The surface energy of NbAl6W (C2/m) is to be brought to 1.93 J/m², within 0.01 J/m², by choosing the thickness of a film with (010) faces. The calculations use GPAW with PBEsol. Calculations can be done at 3.9, 5.8, 7.7 and 9.7 Å and at no other setting.

The first value, obtained at 3.9 Å, is 2.10 J/m². A value that is too high at the outermost setting leaves a single direction open. The search therefore continues with 7.7 Å and obtains 1.98 J/m². The direction was right, but the step was too short. A run further on, at 9.7 Å, gives 1.93 J/m². This agrees with 1.93 J/m² to within the tolerance, and the search is complete.